Runs in VASP with PBEsol are used to find the pressure at which the entropy at 298 K of Cu (fcc) comes to 30.44 J/(K·mol of atoms), to within 0.08 J/(K·mol of atoms). No setting other than 0, 1.5, 3, 4.5 and 6 GPa can be run.

The search begins at 0 GPa, which gives 31.43 J/(K·mol of atoms). Since the first run sat at the edge of the available settings and its value was too high, the remaining settings all lie on one side. Of these, 1.5 GPa is tried next and gives 31.01 J/(K·mol of atoms). A straight line through the last two runs reaches the target at about 3.5 GPa. The nearest available setting, 3 GPa, gives 30.62 J/(K·mol of atoms). That moved towards the target without reaching it, so the next run goes further, to 6 GPa. It gives 29.88 J/(K·mol of atoms). With the target between the results at 3 GPa and 6 GPa, the run at 4.5 GPa comes next and gives 30.24 J/(K·mol of atoms). No available setting reaches 30.44 J/(K·mol of atoms) within the tolerance. The target sits between the neighbouring settings 3 GPa and 4.5 GPa, and a straight line between their results meets it at about 3.7 GPa. The nearer of the two is 3 GPa, which gives 30.62 J/(K·mol of atoms).